The aim is to find the pressure at which the volume per atom of KYSn2O6 (Amm2) reaches 12.285 Å³, within 0.030 Å³. Calculations with LDA in CP2K are used to answer this. Runs can be carried out at 0, 2.5, 5 and 7.5 GPa, and at no other settings.

The search begins at 7.5 GPa, where the result is 12.089 Å³. As the result is too low and pressure lowers the volume per atom, the search moves to 5 GPa. That run gives 12.268 Å³. At 5 GPa, the result of 12.268 Å³ lies within the tolerance, so the search is complete after two runs.